## Solving for the pressure at which Mn2Fe2CoNi3 (P4mm) reaches a target lattice parameter a

At which pressure does the lattice parameter a of Mn2Fe2CoNi3 (P4mm) come to 2.4303 Å, within 0.0040 Å? We answer this with SevenNet-0 calculations in SevenNet. The available settings are 0, 5, 10 and 20 GPa. No others can be used.

A run at 0 GPa comes first. It returns 2.5153 Å.

The value so far is too high. We know that pressure usually shortens the lattice parameters. The next setting is therefore 5 GPa. It gives 2.4809 Å.

A straight line through the last two runs reaches the target at about 12.4 GPa. The nearest available setting is 10 GPa. It gives 2.4588 Å.

The linear estimate from the last two runs is about 16.4 GPa. We run the nearest setting, 20 GPa. The result is 2.4292 Å.

This is close enough. The search is complete after four runs.